For 10 sheets that contain hafnium, the ionisation energy is computed one by one with PBE+D3(BJ) using VASP, until a value of 6.56 eV within 0.04 eV is found.

The table below lists the candidates together with their band gap, as obtained in earlier calculations.

| candidate | form | band gap (eV) |
|---|---|---|
| Hf2TiS6 | single layer | 0.57 |
| HfSeS | parallel, S over S | 0.64 |
| ZrHfO4 | 2 layers | 4.38 |
| ZrHfS4 | 2 layers | 1.03 |
| ZrHfSe4 | 2 layers | 0.31 |
| Hf2SnSe3S3 | 2 layers | 0.34 |
| ZrHf3S8 | 2 layers | 1.06 |
| HfSe2 | turned 180°, Se over a hollow | 0.51 |
| ZrHfSn2S8 | 2 layers | 1.24 |
| ZrHf3Se8 | single layer | 0.44 |

Among sheets that contain hafnium, those with a larger band gap have mostly been found to have a higher ionisation energy as well. The choice is guided accordingly. Starting with ZrHfSe4, the result is 5.46 eV. Too low a value calls for a larger band gap, and ZrHfSn2S8, with 1.24 eV, is calculated next, yielding 6.57 eV. The target, 6.56 eV, is met by this crystal, which is therefore the one sought.